Using PBE+D3(BJ) in VASP 6.6.1, we look for the biaxial strain in the (0001) plane at which HfSnTe2S2 (P3m1) reaches a density of 6.40 g/cm³, allowing 0.01 g/cm³ either way. Only a fixed set of settings is available for runs, namely -1, -0.5, 0, +0.5 and +1 %.

At 0 %, the first calculation gives 6.48 g/cm³.

Given that stretching a crystal usually lowers its density, and with the last value too high, the search moves on to +1 %. That run gives 6.40 g/cm³. This is close enough to the target of 6.40 g/cm³, which ends the search after two runs.